Which of 9 crystals of space group C2 that contain oxygen has a band gap of 6.187 eV, within 0.100 eV? To answer this, I calculated the band gap of one candidate after another with PBE0 in VASP. I took the geometries from a prior relaxation with PBEsol. Each candidate's mean atomic mass is known in advance, as shown in the table below.

```
candidate    mean atomic mass (u)
LiAl4Cu3O8                   27.1
Tl3Cu5O4                     82.9
ScAlSi2O7                    21.8
ScInSi2O7                    29.8
TiSi2O6                      22.2
LaYAg2W4O16                  59.8
Si2GeSnO8                    31.3
Si2GeO6                      25.0
ScGaSi2O7                    25.7
```

In earlier results for crystals of space group C2 that contain oxygen, the ones whose mean atomic mass is higher mostly have a band gap that is smaller. This trend, which I apply only within crystals of space group C2 that contain oxygen, guided the choice.

1. Starting with LaYAg2W4O16, I obtain 5.141 eV.
2. Because this is too low, I picked Si2GeSnO8 next, with a lower mean atomic mass (31.3 u). The calculation yields 6.034 eV.
3. From a linear estimate based on the last two results, the target corresponds to a mean atomic mass near 26.4 u. The closest remaining candidate is ScGaSi2O7, with 25.7 u. Its result is 6.860 eV.
4. Drawing a straight line through the two most recent results gives a mean atomic mass of roughly 30.3 u. I therefore calculated ScInSi2O7 (29.8 u), the nearest candidate left, and obtained 6.216 eV.

This crystal is therefore the one I was looking for.